# Searching sheets that contain bromine for a target ionisation energy

Which of 12 sheets that contain bromine has an ionisation energy of 4.69 eV, within 0.07 eV? We calculate the ionisation energy for one candidate at a time, with PBE+D3(BJ) in VASP. The table below shows the band gap for each candidate, taken from earlier calculations.

```json
[
  {"candidate": "Re3Te2Se2Br", "form": "single layer", "band gap (eV)": 0.71},
  {"candidate": "LiInI2Br2", "form": "single layer", "band gap (eV)": 1.72},
  {"candidate": "ScAgBr4", "form": "single layer", "band gap (eV)": 1.34},
  {"candidate": "GaAgBr4", "form": "2 layers", "band gap (eV)": 1.26},
  {"candidate": "ZnCdBr4", "form": "single layer", "band gap (eV)": 3.35},
  {"candidate": "LiCuBr2", "form": "2 layers", "band gap (eV)": 2.16},
  {"candidate": "NiBr2", "form": "parallel, Br over a deeper Br", "band gap (eV)": 0.67},
  {"candidate": "CdGeBr6", "form": "2 layers", "band gap (eV)": 1.40},
  {"candidate": "InBr3", "form": "2 layers", "band gap (eV)": 2.70},
  {"candidate": "CrBr2", "form": "2 layers", "band gap (eV)": 0.32},
  {"candidate": "BiBr3", "form": "2 layers", "band gap (eV)": 2.83},
  {"candidate": "TiBrN", "form": "single layer", "band gap (eV)": 0.60}
]
```

For sheets that contain bromine, earlier results link the two properties: when the band gap is larger, the ionisation energy is mostly higher. We choose candidates with this in mind. Candidate one is ScAgBr4. The calculation gives 5.95 eV. The result lies above the target. The next candidate needs a smaller band gap. We take CrBr2 (0.32 eV) and get 4.73 eV. So this crystal is the one we want. The search ends.